I wanted to find the pressure at which KClO4 (F-43m) has a mean nearest-neighbour distance of 1.743 Å, give or take 0.002 Å, and used PBE+D3 in CP2K to get there. My runs are limited to 0, 1.5, 3 and 4.5 GPa, with nothing in between.

At 0 GPa the first calculation gives 1.768 Å. So far the value is too high. We know that pressure usually brings the atoms closer together, so the next setting I tried was 3 GPa. It gave 1.743 Å. That meets the target within the tolerance, after two runs.